### The band gap of crystals that contain calcium and the choice of one crystal to match a target

Using SCAN in VASP, we calculated the band gap of one candidate at a time, looking among 13 crystals that contain calcium for a value of 1.7 eV within 0.2 eV. The calculations started from structures that had been relaxed with PBEsol. The mean atomic mass of each candidate was already known and was listed in the table below.

\begin{tabular}{lr}
\hline
candidate & mean atomic mass (u) \\
\hline
CaTi2SnO6 (Fm-3m) & 35.05 \\
CaAlPbBiO6 (F-43m) & 57.92 \\
CaPd2As2 (I4/mmm) & 80.55 \\
CaCuSeO (Pmmm) & 49.65 \\
CaWO4 (I4\_1/a) & 47.99 \\
Ca2RuO4 (Cmce) & 35.03 \\
SrCaZr2O6 (P4/mmm) & 40.61 \\
CaRuPbBiO6 (F-43m) & 65.33 \\
Ca3Ta4SnO14 (R-3m) & 53.94 \\
CaAsO3 (Fm-3m) & 32.60 \\
CsKCa2P2 (Pmmm) & 52.35 \\
CaZrAl2O6 (P4/mmm) & 28.13 \\
CaMgC2O6 (R-3) & 18.44 \\
\hline
\end{tabular}

Earlier data on crystals that contain calcium showed a higher mean atomic mass mostly paired with a smaller band gap. The next candidate was chosen with this in mind. The first candidate was CaRuPbBiO6, whose band gap came out as 0.0 eV. The last value fell short of the target, so CaCuSeO, with its lower mean atomic mass of 49.65 u, was calculated next, giving 0.0 eV. The value lay below the target, so the search moved to a lower mean atomic mass. For CaTi2SnO6, with 35.05 u, the calculation gave 1.8 eV. This crystal met the target within the tolerance, and the search ended after three runs.